Density of AlCoCu4Ag2 (Pmm2) as a function of strain along [010] under uniaxial stress

The aim is to find the strain along [010] under uniaxial stress at which AlCoCu4Ag2 (Pmm2) has a density of 8.502 g/cm³, within 0.004 g/cm³. The density is calculated with PET-OMat-S in UPET. The available settings are limited to -1.5, -0.75, 0, +0.75 and +1.5 %.

At +1.5 %, the first run yields 8.420 g/cm³. It is known that stretching a crystal usually lowers its density. With the value so far too low, the search moves to 0 %, which yields 8.460 g/cm³. The last two runs, joined by a straight line, point to about -1.57 %. At -1.5 %, the nearest available setting, the result is 8.504 g/cm³. This run is within the tolerance, and the search concludes after three runs.